The question is which of 11 crystals of space group P2/c has a shear modulus of 18.38 GPa, within 2.00 GPa. I calculate the shear modulus with PBEsol in VASP, one candidate at a time.

We already have the mean nearest-neighbour distance for every candidate from earlier calculations. They are:

```
candidate	mean nearest-neighbour distance (Å)
ScNbO4	1.9401
YTaSe4	2.5664
ZnWSe4	2.4346
ZnWO4	1.8806
HfGeO4	1.9126
ScTaO4	1.9554
LiLuF4	1.9649
ZnWS4	2.2799
NbInO4	1.9544
YTaS4	2.4362
NbGaO4	1.9199
```

The choice follows a trend from earlier results for crystals of space group P2/c: a larger mean nearest-neighbour distance mostly comes with a lower shear modulus.

HfGeO4 goes first, at 56.75 GPa. That is too high, so I take a crystal with a larger mean nearest-neighbour distance next: ZnWS4, whose mean nearest-neighbour distance is 2.2799 Å. It gives 16.61 GPa. This meets the target 18.38 GPa within the tolerance, and the search ends with this crystal.